The question is which of 12 crystals that contain sulfur has a minimum direct gap of 4.23 eV, within 0.09 eV. Candidates were calculated one after another with mBJ using VASP 6.6.1. The geometries were taken from an earlier relaxation with LDA. Each candidate's mean atomic mass, known beforehand, is shown below.

```
candidate,structure,mean atomic mass (u)
SiGeSe2S2,C2,53.8
Pb4Se3S,Imm2,137.2
MgZn2S3,Imm2,41.9
Zn8SeS7,P3m1,51.7
Hg3SeS2,P3m1,124.1
SnPbTeS,R3m,121.4
Cd3SeS2,P3m1,80.1
ZrHf2TiS8,P-42m,62.7
Zn5Se2S3,R3m,58.1
Cd4Se3S,Cm,89.8
CdHgSeS,R3m,106.0
ZnCd3S4,P3m1,66.4
```

In the search, use was made of the tendency, seen in earlier results for crystals that contain sulfur, of a higher mean atomic mass to go mostly with a smaller minimum direct gap.

The search was begun with Hg3SeS2, for which 0.34 eV was obtained. A crystal with a lower mean atomic mass was needed after this low value, and MgZn2S3, at 41.9 u, was calculated, giving 4.26 eV. The result matches the target of 4.23 eV, and the search among the crystals was ended.